## Screening arsenic-doped crystals for a target change in volume per atom

The goal is a change in volume per atom of 0.9 %, to within 0.2 %, among 9 arsenic-doped crystals. Candidates are calculated one after another with PBEsol in the unnamed plane-wave code.

The distance to the site's neighbours of each candidate is known from earlier calculations:

| candidate | crystal structure | defect | mean distance to neighbours (Å) |
|---|---|---|---|
| TiZnO3 | R3c | As-doped, cell of 40 atoms | 2.403 |
| Ba2ZrO4 | I4/mmm | As-doped, cell of 35 atoms | 2.565 |
| NiCN2 | Cmcm | As-doped, cell of 32 atoms | 1.760 |
| MnCo2Si | Heusler | As-doped, cell of 32 atoms | 2.428 |
| ZrInAgTe3 | P-1 | As-doped, cell of 36 atoms | 2.641 |
| Ni2SiO4 | spinel | As-doped, cell of 56 atoms | 1.818 |
| Mg3Pb4Se4S3 | R3m | As-doped, cell of 42 atoms | 2.839 |
| BaSi2 | P4_332 | As-doped, cell of 24 atoms | 2.556 |
| V3Ge | Pm-3n | As-doped, cell of 32 atoms | 2.617 |

Among arsenic-doped crystals, a larger distance to the site's neighbours has mostly gone with a smaller change in volume per atom in earlier results, and the search uses this. Starting with As-doped ZrInAgTe3, the change in volume per atom comes out at -1.6 %. Too low, so next comes a crystal with a smaller distance to the site's neighbours: As-doped TiZnO3, at 2.403 Å. It gives 5.0 %. The linear estimate is a distance to the site's neighbours of about 2.551 Å. Of the remaining candidates, As-doped BaSi2 comes closest with 2.556 Å, and it gives 1.0 %. It meets the target 0.9 %, and the search ends with this crystal.